The volume per atom of Se (P3_121) is to be brought to 24.3 Å³, within 0.1 Å³. The required biaxial strain in the (0001) plane is found by runs with PET-OMat-S+D3(BJ), done in UPET. Available settings: -3, -1.5, 0, +1.5 and +3 %. No other settings can be run.

First, 0 % is tried. It gives 25.3 Å³.

−1.5 % is chosen next. The reason is that the current value is too high and stretching a crystal usually gives it more volume. The run at −1.5 % gives 24.8 Å³.

A straight line through the last two runs reaches the target at about −3.0 %. The nearest available setting is −3 %. It gives 24.3 Å³.

The tolerance is met, so no further runs are needed.